# Search over strain along [1-100] under uniaxial stress for a chosen Young's modulus of MgZnO2 (R-3m)

This search sought the strain along [1-100] under uniaxial stress giving MgZnO2 (R-3m) a Young's modulus of 221.21 GPa, within 0.60 GPa. All runs used PBEsol with Quantum ESPRESSO 7.5. Runs were possible only at -1.6, -0.8, 0, +0.8 and +1.6 %.

At 0 %, the first run gave 218.13 GPa.

The value was below the target. With a single run the direction was unknown, so a second run followed at -0.8 %, giving 221.17 GPa.

This was close enough to 221.21 GPa to end the search. In total it took two runs.